Finding a wanted maximum gap near the Fermi level among aluminium-doped crystals

Among 10 aluminium-doped crystals, one with a maximum gap near the Fermi level of 0.9 eV is sought. The tolerance is 0.1 eV. Candidates are calculated one after the other with PBE in GPAW.

The distance to the site's neighbours of every candidate is known from earlier calculations. It is listed below.

| candidate | crystal structure | defect | mean distance to neighbours (Å) |
|---|---|---|---|
| Si5Ge | P2/m | Al-doped, cell of 24 atoms | 2.4439 |
| Si7Ge5 | Cm | Al-doped, cell of 24 atoms | 2.4459 |
| Si2Ge | P3m1 | Al-doped, cell of 24 atoms | 2.4432 |
| SiGeSnN4 | Pm | Al-doped, cell of 28 atoms | 1.8448 |
| ZnCdSeS | P3m1 | Al-doped, cell of 32 atoms | 2.4025 |
| SiGe3 | R3m | Al-doped, cell of 28 atoms | 2.4803 |
| Si3Ge7 | R3m | Al-doped, cell of 30 atoms | 2.4620 |
| Ni2SiO4 | spinel | Al-doped, cell of 28 atoms | 1.9585 |
| Si5Ge7 | P3m1 | Al-doped, cell of 36 atoms | 2.4771 |
| Ge3N4 | P6_3/m | Al-doped, cell of 28 atoms | 1.8662 |

Earlier results for aluminium-doped crystals show a trend. Those with a larger distance to the site's neighbours mostly have a smaller maximum gap near the Fermi level. This guides the choice. The rule applies only to aluminium-doped crystals. Al-doped Si5Ge is calculated first. Its maximum gap near the Fermi level is 0.3 eV. Too low. The next pick is Al-doped ZnCdSeS, whose distance to the site's neighbours is smaller, at 2.4025 Å. The result is 0.9 eV. That is the crystal looked for. No further candidates are needed.